Using HSE06@PBE in GPAW 26.7.0, we work through 10 crystals that contain sodium, one at a time, in search of a band gap of 3.555 eV within 0.100 eV. We use crystal structures that were relaxed beforehand with PBE. Each candidate comes with a known mean atomic mass, collected in the table below.

| candidate | mean atomic mass (u) |
|---|---|
| NaBiTeSe (R3m) | 110 |
| K2NaAlP2 (Ibam) | 32 |
| Na4Zn4AsP3 (P-43m) | 43 |
| Na3LiF4 (Pm-3m) | 19 |
| NaLiN2O6 (R-3) | 15 |
| Na3I2Cl (P-3m1) | 60 |
| NaLiNb2O6 (Cmmm) | 31 |
| NaAlMo2O8 (P2) | 31 |
| RbNaSe (Cmcm) | 62 |
| NaGe2N3 (Cmc2_1) | 35 |

The choice follows a trend from earlier results for crystals that contain sodium: where the mean atomic mass is higher, the band gap is mostly smaller.

The search starts at K2NaAlP2, whose band gap is 2.224 eV.

This is too low, so we turn to a crystal with a lower mean atomic mass: NaLiN2O6, with 15 u, which gives 5.114 eV.

A linear estimate from the last two results places the target near a mean atomic mass of 24 u. The nearest remaining candidate is Na3LiF4 (19 u), which yields 8.616 eV.

The result for Na3LiF4 moves away from the target, against the rule of thumb, so the mean atomic mass does not decide the matter on its own. We continue with NaLiNb2O6, whose mean atomic mass is higher at 31 u, because the last result is too high. This yields 3.553 eV.

With this value within the tolerance, the search has found its crystal after four runs.